Searching crystals of three elements for a given longitudinal speed of sound

Target: a longitudinal speed of sound of 5.20 km/s, within 0.10 km/s. Candidates: 11 crystals of three elements. Each is calculated in turn with PET-MAD-S 1.6 in UPET. Below is the mean nearest-neighbour distance for each candidate, as found in earlier calculations.

| candidate | structure | mean nearest-neighbour distance (Å) |
|---|---|---|
| CsRbF2 | P4/mmm | 2.92 |
| MgAuSb | half-Heusler | 2.81 |
| ScBS3 | R-3c | 1.98 |
| KScTe2 | R-3m | 3.09 |
| NbVC | I-4m2 | 2.04 |
| NbAl2Ir | P4/mmm | 2.75 |
| Zn6Se5S | P3m1 | 2.42 |
| CsTlF2 | P4/mmm | 2.90 |
| Si4GePb | Imm2 | 2.44 |
| In2CS | P3m1 | 2.28 |
| Ga3AsN2 | Imm2 | 2.05 |

Earlier results for crystals of three elements show that those with a larger mean nearest-neighbour distance mostly have a lower longitudinal speed of sound. This guides the choice of candidate.

1. Starting with KScTe2 gives 3.59 km/s.
2. The result falls short of the target, so a crystal with a smaller mean nearest-neighbour distance follows. NbAl2Ir, with 2.75 Å, gives 5.24 km/s.

The result lies within the tolerance, so this is the crystal being sought.